Target: maximum zone-centre phonon frequency without LO shift of 389 cm⁻¹, tolerance 20 cm⁻¹. Candidates: 14 crystals of three elements. Method: MACE-MPA-0. Program: MACE. Calculations are made one candidate at a time. For each candidate, the volume per atom from earlier calculations is as follows.

<table>
<tr><th>candidate</th><th>volume per atom (Å³)</th></tr>
<tr><td>Pt2SiGe (P2_1/m)</td><td>15.95</td></tr>
<tr><td>Zn3Cu2O5 (R3m)</td><td>12.15</td></tr>
<tr><td>Ni2Pd4Si3 (Amm2)</td><td>13.32</td></tr>
<tr><td>MnRuP2 (Pmn2_1)</td><td>12.47</td></tr>
<tr><td>SnPb2Se3 (P-3m1)</td><td>29.35</td></tr>
<tr><td>NiAu2Sn (Heusler)</td><td>17.32</td></tr>
<tr><td>FeCo2Pt (P4/mmm)</td><td>12.63</td></tr>
<tr><td>MnBe2Co (Heusler)</td><td>9.39</td></tr>
<tr><td>Nb3NiSi4 (Pm)</td><td>14.60</td></tr>
<tr><td>FeNiAu2 (P4/mmm)</td><td>14.95</td></tr>
<tr><td>Cu2SeO (P-4m2)</td><td>15.36</td></tr>
<tr><td>AlIn2N3 (P6_3mc)</td><td>14.24</td></tr>
<tr><td>ReWO6 (Pmma)</td><td>14.00</td></tr>
<tr><td>HgCdSe2 (P3m1)</td><td>30.69</td></tr>
</table>

Among crystals of three elements, a larger volume per atom has mostly gone with a lower maximum zone-centre phonon frequency without LO shift in earlier results. The next candidate is chosen on this basis. The first candidate is HgCdSe2. Its maximum zone-centre phonon frequency without LO shift is 160 cm⁻¹. Since the value falls short of the target, the search moves to a smaller volume per atom. SnPb2Se3, at 29.35 Å³, gives 162 cm⁻¹. Below target. Selecting a smaller volume per atom: NiAu2Sn, volume per atom 17.32 Å³, result 128 cm⁻¹. For NiAu2Sn, the deviation from the target increased, against the expected tendency. This shows that volume per atom is not the only factor. The search proceeds. To raise the result, MnBe2Co is chosen, whose volume per atom is smaller (9.39 Å³). Its value is 489 cm⁻¹. Joining the last two results by a straight line gives a volume per atom of about 11.59 Å³ for the target. The closest candidate left is Zn3Cu2O5, at 12.15 Å³, which yields 502 cm⁻¹. The value for Zn3Cu2O5 deviates from the trend expected from its volume per atom. Factors other than volume per atom evidently contribute. The search goes on. To lower the result, Cu2SeO is chosen, whose volume per atom is larger (15.36 Å³). Its value is 369 cm⁻¹. The value lies within the tolerance around the target of 389 cm⁻¹, so this crystal is the one sought.